### On the choice of thickness of a film with (101) faces for a given minimum direct gap of Li2PdH4 (I4/mmm)

Calculations with PBE, performed in ABINIT, are used to determine the thickness of a film with (101) faces at which the minimum direct gap of Li2PdH4 (I4/mmm) equals 2.12 eV to within 0.05 eV. Within this study, a crystal can be evaluated at 3.7, 7.4, 11 and 14.7 Å only.

The initial setting is 14.7 Å. This gives 1.78 eV. The first run lay at the limit of the available settings, and its value is too low. Of the settings left, 11 Å is taken next. The result is 1.90 eV.

The last step moved in the right direction but not far enough. The next run is therefore made further on, at 7.4 Å, and gives 2.13 eV. The target of 2.12 eV is thereby met within the tolerance, and the search stops here.